I search 12 films that contain selenium for an ionisation energy of 5.72 eV, within 0.04 eV. Each candidate gets its own LDA calculation in PySCF. For the structures, I rely on relaxations done with PBEsol before the present calculations.

The table below lists the band gap of each candidate from earlier calculations.

| candidate | crystal structure | film | band gap (eV) |
|---|---|---|---|
| ZnSe(10-10) | wurtzite | 6.9 Å | 1.82 |
| HgSe(11-20) | wurtzite | 4.3 Å | 1.50 |
| Hg5Se4S(11-20) | R3m | 6.5 Å | 0.66 |
| Ge2SnTe2Se(010) | Cm | 8.3 Å | 0.34 |
| PbSe(001) | rock salt | 9.2 Å | 0.66 |
| CdSe(110) | zinc blende | 4.3 Å | 1.91 |
| SnPbSeS(11-20) | R3m | 8.4 Å | 0.85 |
| SnPb4Te4Se(11-20) | R3m | 9.1 Å | 0.70 |
| Pb2SeS(11-20) | R-3m | 4.2 Å | 1.48 |
| GePbSeS(100) | Pmn2_1 | 10.2 Å | 0.49 |
| In2SeS(100) | Pmn2_1 | 8.1 Å | 0.80 |
| SnSe(001) | rock salt | 8.9 Å | 0.17 |

For films that contain selenium, earlier results show the band gap and the ionisation energy mostly rising together. I use this to pick the next candidate.

I start with HgSe(11-20), which gives 5.56 eV. That is too low, so I take a crystal with a larger band gap next: ZnSe(10-10), whose band gap is 1.82 eV. It gives 5.74 eV. This meets the target 5.72 eV within the tolerance, and the search ends with this crystal.